Setting biaxial strain in the (100) plane so that SiGeO4 (Cmmm) has the wanted density

Which biaxial strain in the (100) plane gives SiGeO4 (Cmmm) a density of 5.470 g/cm³, within 0.020 g/cm³? Each run is a PBEsol calculation in VASP. Runs are limited to -2, -1, 0, +1 and +2 %.

Run 1 at +1 % yields 5.200 g/cm³. Current value: too low. It is known that stretching a crystal usually lowers its density. This points to 0 % as the next setting, and it gives 5.286 g/cm³. On a straight line through the last two runs, the target falls at about −2.1 %. The run at −2 %, closest to that, gives 5.463 g/cm³. That is near enough to 5.470 g/cm³, so the search ends after three runs.